# PtRu7 (Fmm2): setting the uniaxial stress by way of the strain along [010] under uniaxial stress

For PtRu7 (Fmm2), where does the uniaxial stress hit -7.44 GPa, to within 0.60 GPa, as we vary the strain along [010] under uniaxial stress? We find out with GFN1-xTB in tblite 0.8.0. We're limited here, because the only settings available for a run are -2, -1, +1 and +2 %.

The first run is at +2 %, and it comes out at 5.67 GPa. The value so far is too high, and since more stretching needs more tensile stress, the next setting to try is -1 %, which gives -3.42 GPa. A straight line through the last two runs reaches the target at about -2.3 %. The nearest setting we can use is -2 %, and it gives -7.17 GPa. That result is within the tolerance, and the search ends.